Calculations with PBEsol, carried out in Quantum ESPRESSO, are used to find the biaxial strain in the (111) plane that brings the birefringence of CsCl (CsCl type) to -0.0047, within 0.0006. Of all possible settings, only -1, -0.5, 0, +0.5 and +1 % are covered by calculations.

At 0 %, the starting point, the result is 0.0000.
Too high, and with only one point the trend is unknown. A run at −1 % gives -0.0058.
The runs at −1 % and 0 % enclose the target. The next one, at −0.5 %, returns -0.0029.
No setting meets the target. Neighbouring settings −1 % and −0.5 % give results on either side of -0.0047, both outside the tolerance. Of the two, −1 % comes closest with -0.0058, and a linear interpolation places the target at about −0.81 %.